The question is which biaxial strain in the (100) plane brings the strain normal to the plane of Ag3Sn (Pmmn) to −2.27 % within 0.20 %. I calculate this with r2SCAN in the unnamed code. The available settings are -2, -1, +1 and +2 %, and I have no runs between them.

At −1 %, the first result is 1.14 %. So far the result is too high, and a crystal that is stretched in a plane usually gets thinner across it. I therefore tried +1 % next and got −1.07 %. The last two runs, joined by a straight line, point to about +2.1 %. I take +2 % as the nearest setting and obtain −2.15 %. This falls within the tolerance, so I ended the search.